### Picking one of the films that contain zinc by its ionisation energy

We have 8 films that contain zinc. We want one with an ionisation energy of 3.35 eV, give or take 0.05 eV. Each candidate is calculated separately with optB88-vdW in CP2K 2026.2. All structures had been relaxed in advance. That relaxation used PBEsol, a different method.

Earlier calculations give the band gap of each candidate. The table below lists these values.

| candidate | crystal structure | film | band gap (eV) |
|---|---|---|---|
| ZnCd4Se3S2(100) | Imm2 | 8.3 Å | 1.65 |
| BaZn2P2(101) | I4/mmm | 7.6 Å | 0.70 |
| Zn5TeSe2S2(100) | Imm2 | 8.0 Å | 1.47 |
| Zn5SeS4(11-20) | R3m | 7.7 Å | 2.41 |
| ZnCd2Te3(010) | Imm2 | 20.2 Å | 1.23 |
| MgZnS2(11-20) | R3m | 3.9 Å | 3.12 |
| MgZn3O4(010) | Cm | 8.1 Å | 1.74 |
| Sr2ZnAsP(100) | Cmc2_1 | 8.4 Å | 0.51 |

For films that contain zinc, a larger band gap mostly goes with a higher ionisation energy. Earlier results show this. It helps us pick the next candidate.

1. First we calculate MgZnS2(11-20). The result is 6.71 eV.
2. The result is above what we want. We turn to Sr2ZnAsP(100), which has a smaller band gap of 0.51 eV. Its calculation gives 3.37 eV.

This crystal is the one we wanted. The search ends after two runs.